Finding a crystal with a given shear modulus among crystals of space group Pm

Among 10 crystals of space group Pm, we looked for one with a shear modulus of 15 GPa, allowing 1 GPa, and evaluated the candidates one by one with r2SCAN in VASP. The table below lists the mean nearest-neighbour distance of each candidate, as known from earlier calculations.

| candidate | mean nearest-neighbour distance (Å) |
|---|---|
| Al4AsP3 | 2.38 |
| Al3GaSb3As | 2.57 |
| Al2Ga2Sb2AsP | 2.47 |
| Si7Sn | 2.38 |
| Al3GaSb4 | 2.67 |
| Al2In2SbAs3 | 2.53 |
| Si7Pb | 2.38 |
| In4AsP3 | 2.57 |
| Cd4Te2SeS | 2.65 |
| Cd4TeSeS2 | 2.60 |

In earlier results for crystals of space group Pm, the shear modulus was mostly lower where the mean nearest-neighbour distance was larger. The search uses this as a guide. We started with Al3GaSb3As, which gives 35 GPa. Too high, so a larger mean nearest-neighbour distance was needed next. Cd4Te2SeS, with a mean nearest-neighbour distance of 2.65 Å, yields 15 GPa. This is within the tolerance, so the crystal sought has been found after two runs.